Search among crystals that contain fluorine for a chosen band gap

Among 14 crystals that contain fluorine, which has a band gap of 8.36 eV, within 0.30 eV? To find out, we calculated the band gap of one candidate at a time with HSE06@PBE in GPAW. Before these calculations, the structures were relaxed with a different method, PBE. The mean atomic mass of every candidate is known in advance and is listed below.

| candidate | structure | mean atomic mass (u) |
|---|---|---|
| LiAsF6 | R-3 | 24.5 |
| CsTlBrF2 | Imm2 | 91.0 |
| CsPbF3 | cubic perovskite | 79.4 |
| LiInF2 | P4/mmm | 39.9 |
| Cs2IF | R-3m | 102.9 |
| InF3 | ReO3 type | 43.0 |
| Rb2ZrF6 | P-3m1 | 41.8 |
| BaCaF4 | R-3m | 42.2 |
| Mg3CdF8 | Pm-3m | 28.1 |
| Cs4KF5 | C2/m | 66.6 |
| KHF2 | I4/mcm | 19.5 |
| NaInF4 | R-3m | 35.6 |
| BaLiGaF6 | P312 | 36.4 |
| KTl2MoF6 | Fm-3m | 65.8 |

The choice is guided by earlier results for crystals that contain fluorine: those with a higher mean atomic mass mostly have a smaller band gap.

Starting with CsPbF3, we obtain a band gap of 3.97 eV.

Too low a value calls for a lower mean atomic mass. The next candidate is BaLiGaF6, at 36.4 u, and it gives 8.33 eV.

With this result, the crystal is identified after two runs.